ZnGeSeC (I2_12_12_1): adjusting pressure to reach a set lattice parameter c

Runs with PBEsol in Quantum ESPRESSO 7.5 search for the pressure that brings the lattice parameter c of ZnGeSeC (I2_12_12_1) to 10.5856 Å, within 0.0300 Å. At 0, 5, 10 and 20 GPa a run is possible, and at no other setting.

Run one: 10 GPa, giving 10.3062 Å. Because pressure usually shortens the lattice parameters, a value that is too low calls for a move toward 5 GPa. There the result is 10.4386 Å.

Drawing a straight line through the last two results puts the target at about −0.6 GPa. The run at 0 GPa, the nearest setting, gives 10.5960 Å. That is within the tolerance of the target, so the search ends.

For reference, the runs in the order they were carried out:

| pressure (GPa) | c (Å) |
|---|---|
| 10 | 10.3062 |
| 5 | 10.4386 |
| 0 | 10.5960 |